Search over the share of Si replaced by Al for CuSiO3 (Pmma), target maximum atomic spin moment 0.601 μB, tolerance 0.007 μB. Method HLE17, program VASP 6.6.1. Before these calculations, each structure was relaxed with r2SCAN+rVV10. Only the following settings are open for runs: 0, 8.33, 12.5 and 25 %.

Starting at 25 %, the result is 0.486 μB. The starting setting was the end of the available range, and its value was too low. The search can move in one direction only. Next: 8.33 %, giving 0.616 μB. Between 8.33 % and 25 %: next setting 12.5 %, result 0.598 μB. That meets the target 0.601 μB within tolerance. Search stopped after three runs.